# Locating a given surface energy among films that contain niobium

The aim was to find which of 8 films that contain niobium had a surface energy of 1.100 J/m², within 0.070 J/m². The surface energy was calculated with r2SCAN+D3(BJ) in the unnamed plane-wave code for one candidate at a time. Previously calculated values of the mean nearest-neighbour distance for the candidates were as follows.

| candidate | crystal structure | film | mean nearest-neighbour distance (Å) |
|---|---|---|---|
| NbN(11-20) | NiAs type | 9.0 Å | 2.113 |
| NbAlO4(010) | Pbcn | 5.6 Å | 1.793 |
| Nb2O5(010) | Pmmn | 19.3 Å | 1.857 |
| TaNbC2(110) | P4/mmm | 8.9 Å | 2.132 |
| NbRh(101) | P4/mmm | 6.8 Å | 2.714 |
| Nb2As3P(010) | Cm | 6.7 Å | 2.505 |
| LiNbO3(10-11) | R-3 | 13.0 Å | 1.892 |
| HfTaNbC3(010) | Imm2 | 6.7 Å | 2.185 |

For films that contain niobium, previous results indicated that the mean nearest-neighbour distance and the surface energy mostly rose together, those with a larger mean nearest-neighbour distance having a higher surface energy. This informed the selection.

1. For TaNbC2(110), the first candidate, the calculated surface energy was 2.056 J/m².
2. To lower the result, a candidate with a smaller mean nearest-neighbour distance was selected, namely NbAlO4(010) (1.793 Å). It gave 1.073 J/m².

This result identified the crystal that had been sought, after two runs.